Which of 10 crystals of four elements has a lattice thermal conductivity at 300 K of 2.6 W/(m K), within 0.6 W/(m K)? The lattice thermal conductivity at 300 K was calculated with PBEsol in the unnamed plane-wave code, one candidate at a time. Earlier calculations give the following values of Debye temperature for the candidates.

| candidate | elastic Debye temperature (K) |
|---|---|
| Cd5Te2Se2S (R3m) | 174.4 |
| AlGaInAs3 (P3m1) | 304.2 |
| SnPb3Te2Se2 (R3m) | 203.7 |
| ZnSnAsP (I2_12_12_1) | 308.4 |
| CdAg2SnTe4 (I-42m) | 155.9 |
| Al2In2SbP3 (Amm2) | 320.0 |
| Mg3ZnGe2O8 (R-3m) | 667.2 |
| AlIn4As2P3 (R3m) | 290.6 |
| Ga2In2Bi3As (Pmm2) | 168.2 |
| In6SbAs3P2 (P3m1) | 236.6 |

Within crystals of four elements, the Debye temperature and the lattice thermal conductivity at 300 K have mostly risen together in earlier results: a higher Debye temperature, a higher lattice thermal conductivity at 300 K. That helps decide where to look.

First in line is Cd5Te2Se2S. Its lattice thermal conductivity at 300 K is 3.7 W/(m K). Too high, so we looked for a lower Debye temperature. The choice is CdAg2SnTe4, whose Debye temperature is 155.9 K, and the result is 1.8 W/(m K). Too low, so we looked for a higher Debye temperature. The choice is Ga2In2Bi3As, whose Debye temperature is 168.2 K, and the result is 2.7 W/(m K). So this is the crystal we were after, and no further candidates need checking.